This section describes how I searched 12 films that contain gallium for an electron affinity of 3.531 eV (within 0.040 eV), computing the electron affinity for each candidate in turn with HSE06+D3(BJ) in VASP. I took the geometries from a prior relaxation with PBE.

From earlier calculations, I have the following values of band gap for the candidates.

| candidate | crystal structure | film | band gap (eV) |
|---|---|---|---|
| Al2Ga2InAs5(11-20) | R3m | 8.2 Å | 1.77 |
| AlGa2SbAs2(11-20) | P3m1 | 8.3 Å | 1.54 |
| Al3Ga2As3P2(100) | Imm2 | 8.0 Å | 1.91 |
| GaIn2Sb2As(100) | Imm2 | 8.9 Å | 1.36 |
| GaInSb2(11-20) | P3m1 | 4.5 Å | 1.95 |
| Ga2SiTe(11-20) | P3m1 | 6.2 Å | 1.08 |
| Al2GaAsP2(11-20) | P3m1 | 5.9 Å | 1.09 |
| Ga3SbAs2(010) | Imm2 | 12.5 Å | 1.23 |
| GaIn2AsP2(010) | Imm2 | 8.3 Å | 1.67 |
| GaInAs2(11-20) | P3m1 | 8.4 Å | 1.75 |
| AlGaBiSb(11-20) | R3m | 6.7 Å | 0.25 |
| GaAgSbCl(11-20) | R3m | 8.7 Å | 2.14 |

To choose among the candidates, I relied on earlier results for films that contain gallium: in these, the electron affinity is mostly smaller where the band gap is larger.

For the first candidate, GaIn2AsP2(010), the calculation gives 3.756 eV. To bring the result down, I turned to GaInSb2(11-20), which has a larger band gap of 1.95 eV. Its result is 3.520 eV. That is within the tolerance of the target, and I stopped the search at this crystal.